We search for the biaxial strain in its plane that sets the electron affinity of GeSnS3 (single layer) to 3.69 eV within 0.01 eV. Each run uses SCAN in VASP 6.6.1. All structures had been relaxed with r2SCAN before these calculations. Calculations are available only at 0, +1, +2 and +3 %.

We start at 0 %. This gives 3.64 eV. The opening run, at an extreme setting, returns too low a value. This leaves settings on one side only. With +1 %, the result is 3.69 eV. With this result inside the tolerance, the search stops.